Calculations with HSE03, run in the unnamed plane-wave code, are used here to find the shear strain between [110] and [001] that brings the maximum zone-centre phonon frequency without LO shift of CoSi2 (fluorite) to 354.33 cm⁻¹ within 0.80 cm⁻¹. Not every setting is open to calculation. Runs can be carried out at 0, +2.25, +4.5 and +6.75 % only.

Starting at 0 %, the calculation gives 347.58 cm⁻¹.

A shortfall at the very edge of the range tells us where not to look. The search therefore continues on the one remaining side with +2.25 %, which returns 354.05 cm⁻¹. That meets the target within the tolerance, so no further runs are needed.